To find the biaxial strain in the (0001) plane at which NaN3 (R-3m) has a volume per atom of 14.05 Å³ (within 0.03 Å³), I ran a series of r2SCAN+rVV10 calculations with VASP. The calculations can only be done at -1.6, -0.8, 0, +0.8 and +1.6 %, not at values in between.

At +1.6 %, the first result is 14.22 Å³. The value so far is too high, and since stretching a crystal usually gives it more volume, the next setting to try is 0 %, which gives 13.88 Å³. A linear estimate from the last two results points to roughly +0.80 %. Running at +0.8 %, the nearest setting to that, gives 14.05 Å³. The result is within the tolerance, which ends the search after three runs.